# Finding the biaxial strain in the (001) plane that gives Si3Sn (P-4m2) a chosen volume per atom

The aim is to find the biaxial strain in the (001) plane at which the volume per atom of Si3Sn (P-4m2) reaches 23.68 Å³, within 0.03 Å³. Calculations with PBE in GPAW 26.7.0 answer this. The search is restricted to -0.75, 0, +0.75 and +1.5 %, since runs are possible at these settings alone.

A first calculation is made at 0 %. It yields 23.89 Å³. It is known that stretching a crystal usually gives it more volume. With the current value too high, this fixes the side on which the next setting lies. The run at -0.75 % gave 23.68 Å³. This result lies within the tolerance, so the search ends here.